The question here is which of 11 crystals that contain silicon reaches a minimum direct gap of 4.695 eV, give or take 0.100 eV. We calculated the minimum direct gap one candidate at a time, using LDA in CP2K 2026.2. For every candidate the mean atomic mass is already known, and we list it here.

| candidate | mean atomic mass (u) |
|---|---|
| Ge2SiN4 (I-42d) | 32.77 |
| SiGe9 (R3m) | 68.18 |
| MgSiO3 (Pbcn) | 20.08 |
| Si5Ge3 (P-43m) | 44.79 |
| TiSiS4 (P-4m2) | 34.03 |
| Si4GeSn (I-4m2) | 50.61 |
| Si7Ge (Amm2) | 33.65 |
| Si4SnC5 (P3m1) | 29.11 |
| Si7Ge (Pmm2) | 33.65 |
| SiGe3 (Cm) | 61.49 |
| Si4PbC5 (I-4) | 37.96 |

Previous results for crystals that contain silicon suggest that the mean atomic mass and the minimum direct gap tend to move in opposite directions: a higher mean atomic mass mostly means a smaller minimum direct gap. We let this guide our choice.

1. The first candidate is Si7Ge (Pmm2), and its minimum direct gap comes out as 0.617 eV.
2. The value is below the target, so we picked MgSiO3, which has a lower mean atomic mass (20.08 u). Its result is 4.746 eV.

That is close enough, so this is the one.